**Screening crystals that contain oxygen by band gap**

Among 14 crystals that contain oxygen, we look for a band gap of 2.61 eV within 0.20 eV, computing each candidate with PBEsol in the unnamed code.

We take the mean nearest-neighbour distance of each candidate from earlier calculations and collect it in the table below.

\begin{tabular}{lrr}
\hline
candidate & structure & mean nearest-neighbour distance (Å) \\
\hline
Zr4Ti3SnO16 & Pmm2 & 2.019 \\
Nd2CuO4 & I4/mmm & 2.146 \\
SrTiO3 & R3m & 2.063 \\
Ca3InO & Pm-3m & 2.610 \\
BaTaO3 & cubic perovskite & 2.203 \\
BaSO4 & Cmcm & 1.689 \\
Ce2CuO4 & I4/mmm & 2.170 \\
CeO2 & fluorite & 2.337 \\
GdBi2ClO4 & P4/mmm & 2.388 \\
MgGa2O4 & R3m & 1.935 \\
CaTiO3 & I4/mcm & 2.034 \\
ScGaB2O6 & R-3 & 1.516 \\
Ba2CaTi4PbO12 & Fmm2 & 2.021 \\
YPO4 & I4\_1/amd & 1.674 \\
\hline
\end{tabular}

Among crystals that contain oxygen, a larger mean nearest-neighbour distance has mostly gone together with a smaller band gap in earlier results, and the search makes use of this.

For Ce2CuO4, the first candidate, we obtain a band gap of 0.00 eV. Since the result is too low, we go to a smaller mean nearest-neighbour distance: BaSO4, at 1.689 Å, gives 5.70 eV. A linear estimate from the last two results places the target near a mean nearest-neighbour distance of 1.950 Å. We take MgGa2O4, the closest remaining candidate at 1.935 Å, and obtain 2.53 eV. That is within the tolerance, so the search has found its crystal.